Among crystals that contain zinc, a crystal with the wanted band gap

Among 12 crystals that contain zinc, the aim is to find a crystal with a band gap of 1.75 eV, within 0.10 eV. The calculations use LAK in VASP and treat one candidate at a time. Before these calculations, the structures were relaxed with PBE.

Each candidate's mean atomic mass is known beforehand and is shown in the following table.

| candidate | mean atomic mass (u) |
|---|---|
| ZnAu (NiAs type) | 131.18 |
| MgZn2SeS2 (P3m1) | 49.69 |
| MgZnO2 (Pmn2_1) | 30.42 |
| MgZnGe2O6 (R3) | 33.09 |
| K4ZnP2 (R-3m) | 40.53 |
| Zn3Cd5Te8 (Cm) | 111.19 |
| MgZn2O3 (P3m1) | 33.84 |
| BaLaZn2Ge2 (P-6m2) | 92.04 |
| MgZnSiGeO6 (R3) | 28.64 |
| Mg2Zn3Cd2O7 (R3m) | 41.54 |
| ZnHg3Te3Se (R3m) | 141.12 |
| SrZn2 (cubic Laves) | 72.79 |

Since earlier results for crystals that contain zinc show that those with a higher mean atomic mass mostly have a smaller band gap, the mean atomic mass of each candidate offered a guide to where its band gap would lie. Starting with Mg2Zn3Cd2O7, the calculation gives 0.52 eV. This is too low, so a crystal with a lower mean atomic mass is next: MgZnSiGeO6, whose mean atomic mass is 28.64 u. It gives 4.38 eV. A straight line through the last two results puts the target at a mean atomic mass of about 37.43 u. Of the candidates left, K4ZnP2 comes nearest (40.53 u), and it gives 1.37 eV. According to a straight line through the last two results, a mean atomic mass of about 39.03 u should meet the target. The closest of the remaining crystals is MgZn2O3, with 33.84 u, which gives 1.81 eV. This matches the target of 1.75 eV, so the search stops with this crystal.